The goal is to find, among 10 crystals of four elements, a crystal with a band gap of 0.9 eV. A deviation of 0.1 eV is accepted. The band gap of each candidate is computed separately with PBE in SIESTA 5.4.2. The geometries used here come from an earlier relaxation with r2SCAN.

The table below lists the mean atomic mass of each candidate, which is already known.

```
candidate	structure	mean atomic mass (u)
TaPb2BiO6	P4/mmm	90.03
Ca2TiSiO6	Fm-3m	25.21
Mg4ZnCdO6	Pm	30.92
NbW2MoSi8	Cmmm	65.10
TiTa2NbC4	P2/m	68.84
Ca4SnPbO8	P2/m	43.87
Zr2SbAs3S12	Pm	50.76
GaInHgSe4	I-4	100.15
Ti4Mo2CN	P-3m1	51.17
Si2SnCO8	Imm2	26.24
```

Within crystals of four elements, the mean atomic masses and band gaps from earlier results mostly move in opposite directions. A higher mean atomic mass thus points to a smaller band gap. This guides which candidate is tried next.

First, Ti4Mo2CN is calculated. The result is 0.0 eV. The result falls short of the target. So we choose Mg4ZnCdO6, whose mean atomic mass is lower at 30.92 u. Its result is 2.5 eV. From a linear estimate through the last two points, the target lies at a mean atomic mass of about 43.88 u. Ca4SnPbO8, at 43.87 u, comes closest and returns 2.1 eV. The result exceeds the target. So we choose Zr2SbAs3S12, whose mean atomic mass is higher at 50.76 u. Its result is 0.9 eV. This crystal meets the requirement. The search ends after four runs.